# Matching a target volume per atom in RuAs2 (Pnnm) by varying the biaxial strain in the (001) plane

The biaxial strain in the (001) plane is sought at which the volume per atom of RuAs2 (Pnnm) reaches 16.976 Å³, within 0.030 Å³. This is answered by calculations with PBEsol in GPAW 26.7.0. The runs are limited to 0, +0.8, +1.6 and +2.4 %.

A first run at +0.8 % gives 16.767 Å³. The present value is too low. The side to search is set by a known relation: stretching a crystal usually gives it more volume. Accordingly +1.6 % is used. It yields 16.968 Å³. This is within the tolerance, and the search ends.